A prescribed lattice parameter a for Nb2Al3Cu (P6_3/mmc) and the share of Cu replaced by Pd required to reach it

Calculations with HISS, performed with the unnamed code, are used to establish at which share of Cu replaced by Pd the lattice parameter a of Nb2Al3Cu (P6_3/mmc) comes to 5.1099 Å within 0.0010 Å. The settings open to calculation are restricted to 0, 8.33, 16.67 and 25 %.

A first calculation is made at 8.33 %, giving 5.1164 Å. Because the value is too high and the direction of the required change is not yet known, a second calculation is performed at 25 %. The result is 5.1302 Å. If the last two runs are joined by a straight line, the target is reached at about 0.5 %. The nearest setting that can be used is 0 %, where the value is 5.1102 Å. With this result the target of 5.1099 Å is reached within the tolerance, and the search is ended.